The question was which of 11 crystals that contain aluminium had a band gap of 0.476 eV, within 0.070 eV. The band gap was calculated for one candidate at a time with revPBE+D3 in GPAW. All crystals were taken in structures that had already been relaxed with PBE.

The candidates are listed below with their known mean atomic mass.

```
candidate     structure  mean atomic mass (u)
GaAlP2             P3m1                  39.7
Al2Ga3In3Sb8       P3m1                  98.9
Al2Ga3InN6        P-4m2                  38.5
AlGaAsN            Pmm2                  46.4
Al5GaAs5P          P3m1                  50.9
GaAlP2              R3m                  39.7
Al2AsP            P-4m2                  40.0
AlInSbN             R3m                  69.4
Al2GaInN4            Pm                  36.8
Al2Ga3In3N8        P3m1                  45.0
AlGaIn2O6            Cm                  42.2
```

In earlier results for crystals that contain aluminium, those with a higher mean atomic mass tended to have a smaller band gap. Candidates were chosen with this in mind.

The calculation for Al2GaInN4, the starting candidate, gave 1.623 eV.

To bring the value down, Al5GaAs5P was calculated next, its mean atomic mass being 50.9 u and thus higher. The result was 0.000 eV.

From the last two results, a straight line gave a mean atomic mass of about 46.8 u for the target. AlGaAsN, at 46.4 u, was the nearest remaining crystal and gave 0.000 eV.

The value lay below the target, so Al2Ga3InN6, with a lower mean atomic mass (38.5 u), followed. It gave 1.436 eV.

Taking a linear estimate through the two latest results, the target corresponded to a mean atomic mass of about 43.8 u. Al2Ga3In3N8 came nearest with 45.0 u and gave 0.490 eV.

As this crystal met the target of 0.476 eV, it was taken as the result of the search.